## Matching a mean nearest-neighbour distance specification within crystals of space group P3m1 that contain sulfur

To find which of 11 crystals of space group P3m1 that contain sulfur reaches a mean nearest-neighbour distance of 2.3952 Å (within 0.0100 Å), candidates were run one by one with r2SCAN in VASP. For guidance, the table gives the already known mean atomic mass of every candidate.

| candidate | mean atomic mass (u) |
|---|---|
| ZnBeHgS3 | 61.9 |
| Zn2HgSeS2 | 79.1 |
| SrHfS3 | 72.5 |
| Zn2TeS | 72.6 |
| Hg6SeS5 | 120.2 |
| Cd2TeS | 96.1 |
| Zn3HgTe2S2 | 89.5 |
| Mn2Cd4Se3S3 | 74.4 |
| Hg2TeS | 140.2 |
| Cd8TeSe4S3 | 89.9 |
| Zn6SeS5 | 52.6 |

Guided by earlier results for crystals of space group P3m1 that contain sulfur, where a higher mean atomic mass mostly came with a larger mean nearest-neighbour distance, the search picks candidates accordingly.

Starting with ZnBeHgS3 gives a mean nearest-neighbour distance of 2.2442 Å.

The value is below target. A higher mean atomic mass should help, so Zn3HgTe2S2 (mean atomic mass 89.5 u) was run next and gives 2.4754 Å.

Drawing a straight line through the last two points places the target near a mean atomic mass of 79.9 u. Zn2HgSeS2 (79.1 u) is nearest among those left and gives 2.3998 Å.

This is the crystal the search was looking for, so it ends here.